# Adjusting the share of Te replaced by Se to reach a target lattice parameter c in W3MoTe8 (Pm)

For W3MoTe8 (Pm), a lattice parameter c of 13.533 Å is wanted, with a tolerance of 0.008 Å. The share of Te replaced by Se is changed from run to run, and the lattice parameter c is calculated each time with PBE+D3(BJ) in the unnamed plane-wave code. Runs are restricted to a fixed set of settings, namely 0, 12.5, 50, 87.5 and 100 %.

To begin with, a calculation is made at 0 %. It gives 13.548 Å. A value that is too high was found at the first setting, which lies at the edge of the available range. All remaining candidates are on one side of it. 12.5 % is therefore chosen, and the result is 13.529 Å. The target is therefore met within the tolerance, and the search ends here after two runs.